**Picking a crystal by its mean nearest-neighbour distance from crystals with the spinel structure**

The task is to find, among 11 crystals with the spinel structure, a crystal whose mean nearest-neighbour distance is 2.60 Å within 0.03 Å. I run MACE-MPA-0 in MACE 0.3.16 for one candidate after another. The mean atomic mass of each candidate is already known and listed below.

| candidate | mean atomic mass (u) |
|---|---|
| GeNi2O4 | 36 |
| Hf2SiN4 | 63 |
| MgIn2O4 | 45 |
| CuRh2S4 | 57 |
| Y2CdS4 | 60 |
| MgIn2S4 | 55 |
| LiTi2Te4 | 88 |
| In2HgS4 | 80 |
| SiSn2N4 | 46 |
| Lu2CdS4 | 84 |
| Mg2TiO4 | 23 |

In earlier results for crystals with the spinel structure, the mean atomic mass and the mean nearest-neighbour distance mostly rise together: a higher mean atomic mass usually means a larger mean nearest-neighbour distance. I let this guide the search.

Starting with CuRh2S4, I find 2.33 Å. Too low. The next candidate should have a higher mean atomic mass, so I pick In2HgS4 (80 u), which gives 2.61 Å. It matches the target of 2.60 Å within the tolerance, so this is the crystal I was looking for.